A search among films with (010) faces for a given work function

Calculations with PBE in GPAW are made one candidate at a time to find which of 10 films with (010) faces has a work function of 4.6 eV, within 0.1 eV. Values of mean nearest-neighbour distance for all candidates are available from previous calculations:

| candidate | crystal structure | film | mean nearest-neighbour distance (Å) |
|---|---|---|---|
| WP2(010) | Cmc2_1 | 22.4 Å | 2.29 |
| Ti2TaC3(010) | Immm | 8.8 Å | 2.13 |
| Mo2AsP(010) | Pmc2_1 | 19.2 Å | 2.46 |
| Ba2Sc2Si2GeSn(010) | – | 8 Å, Sn at the surface | 2.77 |
| TaWO4(010) | Cmmm | 10.7 Å | 1.98 |
| HfTiSiC(010) | Pmc2_1 | 14.4 Å | 2.25 |
| TiCrO4(010) | Cmmm | 13.0 Å | 1.88 |
| TiAlAs(010) | Fdd2 | 6.7 Å | 2.62 |
| NiGe(010) | Pnma | 7.0 Å | 2.35 |
| ZrTiSi2(010) | P2_1/m | 5.6 Å | 2.51 |

In earlier results for films with (010) faces, the work function is mostly smaller when the mean nearest-neighbour distance is larger. This relation is used to select the next candidate.

The first candidate is Mo2AsP(010), with a calculated work function of 3.5 eV. With the result too low, the search turns to a smaller mean nearest-neighbour distance. Ti2TaC3(010), with 2.13 Å, gives 3.9 eV. The result is too low. The next candidate, TiCrO4(010), has a smaller mean nearest-neighbour distance (1.88 Å) and gives 6.0 eV. A linear estimate based on the last two results points to a mean nearest-neighbour distance of about 2.05 Å, and TaWO4(010), the nearest remaining candidate at 1.98 Å, yields 4.6 eV. The search ends here, since this crystal meets the target within the tolerance.